For MgZnSeS (P3m1), the thickness of a film with (11-20) faces is sought at which the electron affinity equals 2.985 eV to within 0.010 eV. The runs are done with r2SCAN in VASP 6.6.1. Runs are available only at 4, 6, 8 and 10 Å.

Starting at 10 Å gives a value of 3.196 eV. The starting setting lay at the limit of the range, and its value exceeded the target. All remaining candidates lay on one side of it. 6 Å was tried next and gave 3.067 eV. Still short of the target after a step in the right direction, the search moves on to 4 Å: 2.979 eV. This meets the target of 2.985 eV within the tolerance, and the search stops after three runs.